The aim here is to find the pressure at which the density of Ga4As3P (P3m1) comes to 4.930 g/cm³, within 0.020 g/cm³. Each step is a PET-OMat-S calculation run in UPET 0.3.1. Calculations are available only at 0, 1.5, 3, 4.5 and 6 GPa, so the answer has to be one of these settings.

Starting at 0 GPa, we find 4.815 g/cm³. At present the result is too low. We know that pressure raises the density, and this points towards 1.5 GPa. That setting gives 4.923 g/cm³. Since this is within the tolerance of the target value, the search is complete after two runs.